A transverse speed of sound target and a screen of crystals of three elements

Among 12 crystals of three elements, which one reaches a transverse speed of sound of 5.1 km/s, within 0.1 km/s? Candidates are calculated one by one with PET-OMAD-S in UPET. Here is the volume per atom for each candidate, taken from earlier calculations:

```
candidate              volume per atom (Å³)
ZrSO (P2_13)                          15.22
Mg4CdS5 (R3m)                         22.99
Sc3AuRh2 (P-3m1)                      17.03
Sc3GaN4 (Cmmm)                        10.74
TiAl2Cu (R3m)                         14.83
Pt2BrN (P-4m2)                        16.23
K3Cu3P2 (R-3m)                        22.42
ZrSn3O8 (R-3)                         11.27
ScNiSb (half-Heusler)                 18.32
PbAs2O6 (P-31m)                       12.96
Ru2SiGe (P2_1)                        13.46
Al2In3As5 (Imm2)                      25.94
```

For crystals of three elements, earlier results suggest that a larger volume per atom usually comes with a lower transverse speed of sound, so the choice follows that trend.

1. A first run on ZrSn3O8 yields 3.7 km/s.
2. With the last result too low, Sc3GaN4 follows (volume per atom 10.74 Å³, which is smaller), and it gives 5.1 km/s.

This crystal matches 5.1 km/s within tolerance, which ends the search.